For CaTaFePbO6 (F-43m), the pressure is sought at which the lattice parameter a equals 7.9115 Å to within 0.0100 Å. The calculations use PET-OMat-S in UPET 0.3.1. Runs may be made at 0, 3, 6, 9 and 12 GPa. No other settings are possible.

The initial run at 9 GPa gives a value of 7.7455 Å. As pressure usually shortens the lattice parameters, and the present result is too low, the setting 6 GPa lies on the appropriate side. Its run gives 7.8097 Å. Drawing a straight line through the last two results places the target at about 1.2 GPa. The run is made at 0 GPa, the nearest setting, and gives 7.9138 Å. Since this is within the tolerance, the search is closed, having taken three runs in total.